The search concerned HfTi2Pb3O9 (Cmmm): at which pressure would its lattice parameter c be 3.9903 Å, within 0.0030 Å? It was carried out with PBEsol in VASP 6.6.1. Only the settings 0, 2, 4 and 8 GPa were open to calculation.

A first run was made at 0 GPa. It gave 4.0059 Å. The current result was too high. As pressure usually shortens the lattice parameters, the setting was moved to 2 GPa, where the value came out at 3.9921 Å. The result was therefore close enough to the target of 3.9903 Å, and no further runs were made.